We sought, among 12 films with (100) faces, a crystal with a surface energy of 1.11 J/m², within 0.08 J/m². The surface energy was calculated for one candidate at a time with PET-OMAD-S+D3(BJ) in UPET. The mean nearest-neighbour distance of each candidate, as known from earlier calculations, is listed in the table below.

| candidate | crystal structure | film | mean nearest-neighbour distance (Å) |
|---|---|---|---|
| Sr2MgWO6(100) | I4/m | 8.3 Å | 1.98 |
| Sr2Ca2SiGe(100) | Pmn2_1 | 4.9 Å | 2.93 |
| Ag3PS4(100) | Pmn2_1 | 3.8 Å | 2.16 |
| AlB2N3(100) | I-4m2 | 5.4 Å | 1.50 |
| HfO2(100) | P4_2/nmc | 3.6 Å | 1.97 |
| AlGaO3(100) | C2/m | 11.7 Å | 1.84 |
| Sc2GeTe2Se2(100) | Imm2 | 11.2 Å | 2.61 |
| Al4GaP5(100) | Imm2 | 3.9 Å | 2.29 |
| Ga5As3P2(100) | Imm2 | 3.9 Å | 2.33 |
| KAuCl4(100) | I4/mcm | 7.1 Å | 2.42 |
| GaAlN2(100) | Pmn2_1 | 6.3 Å | 1.84 |
| Sc3Ga2N5(100) | C2/m | 18.0 Å | 2.08 |

For films with (100) faces, earlier calculations indicate that the surface energy is mostly lower where the mean nearest-neighbour distance is larger. This relation informed the order in which candidates were examined.

The first calculation, for KAuCl4(100), yields a surface energy of 0.23 J/m².

Since the result is too low, a candidate with a smaller mean nearest-neighbour distance was selected, namely Sc3Ga2N5(100) (2.08 Å), which gives 3.33 J/m².

From the last two results, a linear estimate gives a mean nearest-neighbour distance of approximately 2.32 Å. Among the candidates not yet calculated, Ga5As3P2(100) (2.33 Å) is nearest, and its value is 0.88 J/m².

The last two results, connected by a straight line, point to a mean nearest-neighbour distance of around 2.31 Å. Of those remaining, Al4GaP5(100) lies nearest at 2.29 Å and yields 1.08 J/m².

This crystal meets the requirement, and no further candidates were examined.